The task is to find which of 10 crystals of space group Pm has a mean nearest-neighbour distance of 2.0293 Å, within 0.0300 Å. The mean nearest-neighbour distance is calculated one candidate at a time with PET-OMAD-S in UPET. For each candidate, the mean atomic mass is already known, as listed below.

```
candidate      mean atomic mass (u)
Cu2AgAuPd2Sn2                110.27
Al5GaN6                       24.06
AlIn3As2N2                    68.66
TiV4RuW2O20                   37.16
AlGaAsN                       46.41
Si7GeSn4                      62.01
Cd4TeSeS2                     90.04
Nb2VSbO10                     37.04
Ta2WCN2                       97.63
SiPb2N4                       71.22
```

Among crystals of space group Pm, a higher mean atomic mass has mostly gone with a larger mean nearest-neighbour distance in earlier results. I used that to guide the choice.

1. I started with AlIn3As2N2, which gives 2.1857 Å.
2. The result is above the target. I therefore moved to a crystal with a lower mean atomic mass, namely Si7GeSn4 (62.01 u), which gives 2.4305 Å.
3. Against expectation, the result for Si7GeSn4 is further from the target. The mean atomic mass is evidently not the whole story, so the search continues. Because the last result was too high, Nb2VSbO10, with a lower mean atomic mass of 37.04 u, was calculated next and gave 1.8605 Å.
4. A straight line through the last two results puts the target at a mean atomic mass of about 44.43 u. Of the crystals left, AlGaAsN comes nearest (46.41 u), and it gives 2.0293 Å.

This is close enough to the target of 2.0293 Å, so the search ends here, after four runs.